### The density of Al3InAs2P2 (R3m) as a function of pressure: locating the target

For Al3InAs2P2 (R3m), we are looking for the pressure that gives a density of 3.798 g/cm³ within 0.010 g/cm³. Each run is a GFN1-xTB calculation in tblite 0.8.0. We can carry out the calculations at 0, 1, 2 and 4 GPa, and at no other settings.

First up is the run at 0 GPa, which gives 3.738 g/cm³.

Our current value is too low, and pressure raises the density. That tells us which side to search, so the next setting was 1 GPa, giving 3.793 g/cm³. This is close enough to the target of 3.798 g/cm³, and we stop after two runs.